Searching crystals that contain lithium for a target density

Among 9 crystals that contain lithium, the one with a density of 1.319 g/cm³, within 0.100 g/cm³, is sought. The density is calculated for one candidate at a time, with PBE in CP2K 2026.2.

The mean atomic mass of each candidate is available beforehand. It is shown here.

```
candidate,structure,mean atomic mass (u)
Li6HS2Cl,C2,14.22
Li5TaSe5,C2/m,55.50
Li2TaNbO6,R-3,38.37
NaLiS2,P6_3/mmc,23.51
LiVSO,P3m1,26.49
Li5TaO5,C2/m,26.88
Li4WO4,I4/m,30.62
Li2GaInO4,P2/m,32.80
LiNiSe2S2,P2/m,47.95
```

Among crystals that contain lithium, a higher mean atomic mass has mostly been found together with a higher density. The choice of candidates is guided by this. The search begins with Li2TaNbO6. It gives 5.884 g/cm³. The value is too high. The next candidate, Li6HS2Cl, has a lower mean atomic mass (14.22 u). For it, 1.352 g/cm³ is obtained. The crystal sought has therefore been found.